This section seeks the biaxial strain in the (0001) plane for which ZrHf3Nb2N6 (P3m1) attains a mean nearest-neighbour distance of 2.2486 Å, allowing a deviation of 0.0010 Å. The mean nearest-neighbour distance is calculated with PET-OMat-S using UPET. Runs were possible at -1.2, 0, +1.2 and +2.4 % only, and the discussion below is confined to these settings.

Beginning at 0 %, the first run returns 2.2411 Å.

At +2.4 %, the calculation gives 2.2567 Å. This setting was selected because the preceding value was too low and because stretching a crystal usually moves its atoms apart.

A straight line through the last two results reaches the target at about +1.2 %. The nearest available setting is +1.2 %, which gives 2.2486 Å.

The deviation from the target is within the tolerance. The search is accordingly complete after three runs.